The question is which of 10 crystals of space group Pnma has a volume per atom of 11.8 Å³, to within 0.2 Å³. Candidates are calculated one after the other with SevenNet-0 in SevenNet 0.13.0. For each candidate the mean atomic mass is known in advance, as listed below.

| candidate | mean atomic mass (u) |
|---|---|
| CdSnO3 | 55.82 |
| CuAsS | 56.84 |
| NiGe | 65.66 |
| NiSi | 43.39 |
| Al2SiO5 | 20.26 |
| Fe3B | 44.59 |
| MgGeO3 | 28.99 |
| MgTiO3 | 24.03 |
| CoP | 44.95 |
| InBiO3 | 74.36 |

In crystals of space group Pnma, the volume per atom has mostly increased with the mean atomic mass in earlier results. The search relies on this tendency when choosing candidates. The first candidate is InBiO3. Its volume per atom comes out as 14.3 Å³. The target lies below this value. The next crystal should have a lower mean atomic mass, and CdSnO3, at 55.82 u, is chosen. Its result is 12.7 Å³. Drawing a straight line through the two latest results gives a mean atomic mass of roughly 45.39 u. Among those left, CoP lies nearest, at 44.95 u. It yields 11.5 Å³. The search ends without a match. The results so far and the rule that guided the search put the mean atomic mass of the wanted crystal between 44.95 u and 55.82 u. None of the untried candidates falls in that range. The closest result was that of CoP, at 11.5 Å³.